## Locating a target minimum direct gap among crystals of two elements

Calculations with B3LYP in Quantum ESPRESSO, one candidate at a time, are to find which of 10 crystals of two elements has a minimum direct gap of 6.021 eV within 0.200 eV. The geometries come from an earlier relaxation with PBEsol.

Each candidate's mean atomic mass, known beforehand, is given below.

| candidate | structure | mean atomic mass (u) |
|---|---|---|
| Na2S | antifluorite | 26.0 |
| SiC | zinc blende | 20.0 |
| CaO | rock salt | 28.0 |
| MgO | rock salt | 20.2 |
| CdO | zinc blende | 64.2 |
| BeF2 | P3_121 | 15.7 |
| TiO2 | P3_121 | 26.6 |
| SiO2 | P3_121 | 20.0 |
| BaO | rock salt | 76.7 |
| SrO | rock salt | 51.8 |

Earlier results for crystals of two elements show that those with a higher mean atomic mass mostly have a smaller minimum direct gap. The choice of candidate follows this rule.

The first candidate is MgO, with a minimum direct gap of 6.921 eV. Since the result lies above the target, the next candidate should have a higher mean atomic mass. The choice is CaO (28.0 u), giving 6.068 eV. This crystal matches the target, and the search ends here.